# Finding the thickness of a film with (0001) faces at which Na3Bi (P6_3/mmc) reaches a target mean nearest-neighbour distance

To find the thickness of a film with (0001) faces that brings the mean nearest-neighbour distance of Na3Bi (P6_3/mmc) to 3.0304 Å (tolerance 0.0030 Å), we ran a series of LDA calculations in SIESTA. Within this study, runs can be made at 4.8, 9.6, 14.4 and 19.3 Å and at no other setting.

The first run, at 19.3 Å, gives 3.0897 Å.

14.4 Å was tried next, because the first run, made at the end of the range of settings, gave a value that was too high and left candidates on one side only. It gave 3.0864 Å.

The last step went in the right direction but not far enough, so we continued to 9.6 Å, which gives 3.0791 Å.

Because the previous step did not go far enough, the next run was at 4.8 Å. It gives 3.0322 Å.

The result agrees with the target of 3.0304 Å within the tolerance, so the search stopped here.